A screen of crystals that contain platinum by formation energy

This page records a search among 9 crystals that contain platinum for a formation energy of -0.65 eV/atom (tolerance 0.04 eV/atom). Each candidate was calculated individually with PBEsol as implemented in the unnamed plane-wave code.

Earlier calculations provide the volume per atom for every candidate, as given in the following table.

```
candidate    structure  volume per atom (Å³)
Ti4Ni3PtSi4         Pm                 13.24
EuAlGa2Pt         Imm2                 19.19
CoNiPt            P3m1                 12.31
LiPt8           I4/mmm                 14.58
BaGa3Pt           I4mm                 21.26
PdPt3Si4            Cm                 14.79
Fe5Pd4Pt        P4/mmm                 13.25
BaZnGaPt           R3m                 23.77
La4Pt4BiSb3      P-43m                 26.09
```

The selection is guided by earlier results for crystals that contain platinum: in these, a larger volume per atom mostly goes with a lower formation energy.

Starting with Fe5Pd4Pt, the result is -0.06 eV/atom.

The value lies above the target. BaGa3Pt, whose volume per atom is larger at 21.26 Å³, is therefore calculated next and gives -0.66 eV/atom.

Since the value is within the tolerance, this crystal is identified as the one sought, and no further candidates need to be examined.